## Selection of a crystal from crystals of four elements by its maximum zone-centre phonon frequency without LO shift

Which of 12 crystals of four elements has a maximum zone-centre phonon frequency without LO shift of 792 cm⁻¹, within 20 cm⁻¹? The maximum zone-centre phonon frequency without LO shift is calculated for one candidate at a time, with PBEsol in the unnamed code.

For each candidate, the volume per atom had already been calculated. These values are collected in the table below.

```
candidate,volume per atom (Å³)
Ca2ZrTiO6 (P4/mcc),12.03
Na2CuPS4 (I-4),20.46
ScTaPb2O6 (Pmm2),13.54
AlGa2In3P6 (C222),22.68
ZrHf2TiO8 (Immm),11.99
YScAl2O6 (P2_1/c),11.29
KScHf2O6 (I-42m),12.50
Sr2TiPbO6 (I4/m),13.12
GaB4AsP4 (R3m),13.44
HfTi3CN3 (Pm-3m),10.04
CdAg2SiSe4 (I-42m),24.96
ScInCu2O4 (C2/m),13.13
```

A trend known from earlier results for crystals of four elements was used: a larger volume per atom mostly goes with a lower maximum zone-centre phonon frequency without LO shift.

First, YScAl2O6 is calculated, giving a maximum zone-centre phonon frequency without LO shift of 814 cm⁻¹. A crystal with a larger volume per atom is required, as the last value is too high. ZrHf2TiO8, whose volume per atom is 11.99 Å³, yields 788 cm⁻¹. The target of 792 cm⁻¹ is matched within the tolerance by this crystal, and the search was closed after two runs.